At which thickness of a film with (0001) faces does the band gap of MgSiO3 (R-3) reach 4.587 eV, within 0.006 eV? We answer this with r2SCAN calculations in VASP 6.6.1. Calculations are available only at 4.6, 9.1, 13.7 and 18.3 Å.

The run at 9.1 Å returns 4.558 eV. Since the result is too low and a single run fixes no direction, 13.7 Å is tried next and gives 4.575 eV.

Moving further in the same direction, to 18.3 Å, yields 4.590 eV. The result lies within tolerance, so the search stops after three runs.